## On the mean nearest-neighbour distance of crystals that contain phosphorus and the search for a target value

To identify which of 10 crystals that contain phosphorus has a mean nearest-neighbour distance of 1.99 Å within 0.03 Å, we compute the mean nearest-neighbour distance of individual candidates sequentially with PBE+D3(BJ) in VASP 6.6.1.

The mean atomic mass of each candidate, already known, is listed below.

```
candidate   structure  mean atomic mass (u)
Ba3Na3BiP2        P-6                    84
Cd2AsPTe6        P31m                   110
LiYZn6P5         I4mm                    49
Cd2SbPS6           Cm                    57
NbPF            P-6m2                    48
VInP2I2         P-6m2                    80
AlB3P4           Imm2                    23
P2Se3            C2/m                    60
Ag2PH2Cl         Amm2                    47
WPI            P6_3mc                   114
```

Within crystals that contain phosphorus, a higher mean atomic mass has mostly been found together with a larger mean nearest-neighbour distance in previous results, and this observation informs which candidate is examined next.

The search starts with AlB3P4, which gives 1.91 Å. The result being too low, the search proceeds to Ag2PH2Cl, whose mean atomic mass of 47 u is higher. It returns 1.99 Å. Its result meets the target of 1.99 Å, so this is the crystal that was looked for.